Matching a density of states near the Fermi level within crystals of space group I4mm

This search goes through 10 crystals of space group I4mm until one reaches a density of states near the Fermi level of 0.324 states/eV per atom within 0.020 states/eV per atom. Calculations use LDA in VASP, one candidate at a time.

Previous calculations provide the volume per atom of every candidate, as listed below.

```
candidate   volume per atom (Å³)
BaVCdO4                     12.8
AlBiTeO2                    17.2
GaBiTeO2                    16.8
ZrTi3Ge2                    16.3
SrRhGe3                     19.4
InBiTeO2                    18.3
LaIrSi3                     17.6
MgCd4Te2S3                  22.2
TaNbCrC3                    10.2
Ni6SbTe2                    14.5
```

In earlier results for crystals of space group I4mm, the density of states near the Fermi level is mostly lower where the volume per atom is larger. The search relies on this within these crystals.

1. The first candidate is MgCd4Te2S3, with a density of states near the Fermi level of 0.135 states/eV per atom.
2. Too low. The next candidate, SrRhGe3, has a smaller volume per atom of 19.4 Å³ and gives 0.340 states/eV per atom.

With this result, the sought crystal is found and the search is complete.